We look for the biaxial strain in the (001) plane at which GeO2 (rutile) has a minimum direct gap of 1.23 eV. A difference of 0.03 eV is allowed. The runs use PBE+D2 in Quantum ESPRESSO 7.5. The crystal structures were relaxed beforehand with PBE. The available settings are -3, -1.5, 0, +1.5 and +3 %. Runs at any other setting are not possible.

The first setting is 0 %. It gives 1.18 eV. This is too low. One run does not show which way to go, so we try -1.5 %. It gives 1.31 eV. No setting meets the target. The target of 1.23 eV lies between the results for -1.5 % and 0 %, which are neighbours. Neither result is within the tolerance. The closest is 0 %, with 1.18 eV. A straight line between the two results reaches 1.23 eV at about -0.6 %.